This memo describes a search for the biaxial strain in the (0001) plane at which TiTa7Al2C6 (P3m1) has a density of 12.15 g/cm³, within 0.01 g/cm³. Each run is a calculation with PBEsol in GPAW. Calculations can be run only at the following settings: -1.5, -1, -0.5 and 0 %.

Starting at −0.5 %, the calculation gives 11.99 g/cm³. With the result too low, the choice of the next setting follows from the fact that stretching a crystal usually lowers its density. Running −1 % gives 12.07 g/cm³. From the last two runs, a linear estimate places the target near −1.50 %. The run at −1.5 %, the nearest available setting, gives 12.15 g/cm³. This meets the tolerance, and no further runs are needed.